Task: among 14 crystals of three elements, find one whose minimum direct gap is 5.9 eV, within 0.1 eV. The minimum direct gap comes from r2SCAN+rVV10 calculations in the unnamed code, done one at a time. The crystal structures were relaxed beforehand with PBE. The mean atomic mass is already known for every candidate:

```
candidate,structure,mean atomic mass (u)
MgZnO2,P3m1,30.42
FeHO2,Pnma,22.21
MgCdTe2,R3m,97.98
Ru4SiGe3,R3,81.28
Be3HgO4,Amm2,36.45
HgZnTe2,R3m,130.29
Ga3InP4,R3m,55.99
MgBe3O4,Amm2,14.42
ZnPtF6,R-3,46.81
Be3CdO4,Amm2,25.43
SiSn3O8,Pmmm,42.68
Pb5Se3S2,C2/m,133.70
Al3BSb4,P-43m,72.35
SnPbTe2,C2/m,145.28
```

The search relies on a trend seen in earlier results for crystals of three elements. Those with a higher mean atomic mass mostly have a smaller minimum direct gap. The first calculation, for ZnPtF6, gives 2.5 eV. That is too low, so the next candidate has a lower mean atomic mass: MgBe3O4, with 14.42 u. It gives 5.9 eV. That matches the target of 5.9 eV, so this is the crystal sought. The search stops here.